# Finding the biaxial strain in the (001) plane at which Zr3HfO8 (Pm) reaches a chosen in-plane stress

We wish to determine the biaxial strain in the (001) plane that brings the in-plane stress of Zr3HfO8 (Pm) to 5.3 GPa, to within 0.7 GPa. The calculations are made in GPAW with PBEsol. It should be kept in mind that runs are possible at -2.4, -1.2, +1.2 and +2.4 % and at no other settings.

Our starting point is -2.4 %, which gives -7.4 GPa. Our result is too low, and we use what is known to decide the next step. As more stretching needs more tensile stress, the appropriate setting is +1.2 %. With it we obtain 3.0 GPa. The last two runs define a straight line, which crosses the target at approximately +2.0 %. At the nearest available setting, +2.4 %, we obtain 5.8 GPa. The value agrees with the target of 5.3 GPa within the tolerance, which concludes the search after three runs.